Adjusting biaxial strain in the plane normal to [001] to reach a target shortest interatomic distance in MgB2 (P6/mmm)

At which biaxial strain in the plane normal to [001] does MgB2 (P6/mmm) have a shortest interatomic distance of 1.779 Å, to within 0.003 Å? Calculations with PBEsol in the unnamed code are used to answer this. Runs are possible only at the following settings: -3, -2.5, -2, -1.5, -1, -0.5, 0, +0.5, +1, +1.5, +2, +2.5 and +3 %.

Starting at +1 %, the calculation gives 1.786 Å. At present the value is too high. Physics tells us that stretching a crystal usually moves its atoms apart, so −0.5 % comes next. Its result is 1.760 Å. From the last two runs, a straight line puts the target at about +0.60 %. Closest to that is +0.5 %, with a result of 1.778 Å. This lies within the tolerance, so the search ends here.